**Search for a target Fermi velocity among crystals that contain phosphorus**

Calculations with LDA in VASP 6.6.1, made for one candidate at a time, are used to identify which of 8 crystals that contain phosphorus has a Fermi velocity of 3.002 ×10⁵ m/s, within 0.100 ×10⁵ m/s. Before these calculations, all structures had been relaxed using PBE+D3(BJ).

The table below gives the mean atomic mass of each candidate, which is available in advance.

```
candidate  structure  mean atomic mass (u)
ZrMoPI          Pmm2                 86.26
MgCuPCl          R3m                 38.57
InPN2           P3m1                 43.45
ZrMoPCl         Pmm2                 63.40
ZrMoPBr         Pmm2                 74.51
VPBr            P3m1                 53.94
MgCuPBr          R3m                 49.68
MgCuPI           R3m                 61.43
```

Among crystals that contain phosphorus, a higher mean atomic mass has mostly gone with a lower Fermi velocity in earlier results. The choice of candidate follows this.

Calculation begins with ZrMoPCl, which gives 2.674 ×10⁵ m/s.

Since the result falls short of the target, the next candidate is MgCuPI, with a lower mean atomic mass of 61.43 u. Its result is 2.988 ×10⁵ m/s.

This crystal is therefore the one sought, and the search ends.